Search among crystals that contain carbon for a given transverse speed of sound

I searched 12 crystals that contain carbon for a transverse speed of sound of 3.864 km/s within 0.090 km/s. The transverse speed of sound of each candidate was computed individually with MACE-MPA-0 in MACE 0.3.16. The volume per atom of each candidate is known from earlier calculations and is listed in the following table.

```
candidate  structure  volume per atom (Å³)
TiVC          P4/nmm                  11.5
HfTa3NbC5         Cm                  12.0
HfTaMoC3       P-3m1                  11.3
NbAl5C6         C2/m                  10.3
Mn3InC         Pm-3m                  12.7
HfMoCN           P-6                  11.9
GeSn4C3        P-43m                  19.2
Ti2Cr2CN3       Cmm2                   8.8
ZrTaSiC       P4/mmm                  15.1
Ti3AuC         Pm-3m                  14.3
TiCr2WC2        P4mm                  10.8
Hf3CN2         P-3m1                  11.9
```

The choice was guided by earlier results for crystals that contain carbon, in which a larger volume per atom mostly came with a lower transverse speed of sound.

I began with HfMoCN, which gave 2.384 km/s.

This is too low, so I turned to a crystal with a smaller volume per atom: Ti2Cr2CN3, whose volume per atom is 8.8 Å³. It gave 4.528 km/s.

From the last two results, a linear estimate pointed to a volume per atom of about 9.8 Å³. Among the remaining candidates, NbAl5C6 was closest, with 10.3 Å³, and its result was 3.910 km/s.

With this result inside the tolerance, this crystal is the one sought, found after three runs.